Search over 12 crystals that contain germanium for a band gap of 2.32 eV, within 0.09 eV. Method: r2SCAN. Program: VASP 6.6.1. One candidate per run. Structures were relaxed with PBE before these calculations.

The mean atomic mass of each candidate is already known:

| candidate | mean atomic mass (u) |
|---|---|
| Ni2SiGe (P4/mmm) | 55 |
| NiPdGe (P4/nmm) | 79 |
| ZrSi2GeO8 (P2/m) | 29 |
| Si4Ge3C (P3m1) | 43 |
| Ge3Sn4C (P-43m) | 88 |
| ZnGeAs2 (I-42d) | 72 |
| Ti3NiPt2Ge3 (I-4m2) | 90 |
| GeSnPbC (P3m1) | 103 |
| Ge2SiN4 (R3m) | 33 |
| Ga2SiGeO7 (Cm) | 32 |
| Si2Ge3Sn (Imm2) | 65 |
| MgZn2GeO4 (P3m1) | 36 |

For crystals that contain germanium, earlier results indicate that the band gap is mostly smaller where the mean atomic mass is higher. The search uses this to decide which candidate to try.

Ti3NiPt2Ge3 is calculated first. It gives 0.75 eV.

That is too low. So the next candidate has a lower mean atomic mass: Ni2SiGe, with 55 u. It gives 0.00 eV.

The rule of thumb fails for Ni2SiGe. Its result lies further from the target. Other things than the mean atomic mass matter too. Search continues. Being below the target, this points to a crystal with a lower mean atomic mass, and Ga2SiGeO7, at 32 u, yields 3.12 eV.

A straight line through the last two results puts the target at a mean atomic mass of about 38 u. Of the candidates left, MgZn2GeO4 comes nearest, with 36 u. It gives 1.27 eV.

Too low. Next is a crystal with a lower mean atomic mass, Ge2SiN4 at 33 u. Result: 2.35 eV.

This crystal meets the target. Done.